### Worked example: tuning the electron affinity of Al2GaN3 (Imm2) through the thickness of a film with (010) faces

The task in this exercise is to find the thickness of a film with (010) faces that brings the electron affinity of Al2GaN3 (Imm2) to 2.947 eV, to within 0.020 eV, using HSE06@PBE as implemented in GPAW. All geometries come from an earlier relaxation with PBEsol. Calculations are available only at the following settings: 4.7, 9.4, 14.1 and 18.7 Å.

Starting at 18.7 Å, the calculation yields 2.897 eV. Our first choice was an extreme setting, and it produced a value that is too low. Only one side of the range is left to search. Running 9.4 Å gives 3.074 eV. Now the target is bracketed by 9.4 Å and 18.7 Å. A run at 14.1 Å yields 2.951 eV. That value lies close enough to the target of 2.947 eV, and the search stops after three runs.